Shear strain ε_xy as a means of setting the shortest interatomic distance of Mo (bcc)

The aim is to find the shear strain ε_xy at which Mo (bcc) has a shortest interatomic distance of 2.718 Å, to within 0.002 Å. Calculations were carried out with PBE in the unnamed code. The setting may take the values 0, +0.29, +0.57, +0.86, +1.14, +1.43, +1.71 and +2 % and no others.

At +0.57 %, the initial calculation yields 2.727 Å.

The result lies too high, and one run alone does not indicate the direction of change. A second calculation at +1.14 % yields 2.717 Å.

The tolerance is satisfied with this run, which concludes the search after two runs.

If the results are interpolated, the exact value of 2.718 Å is expected at about +1.083 %.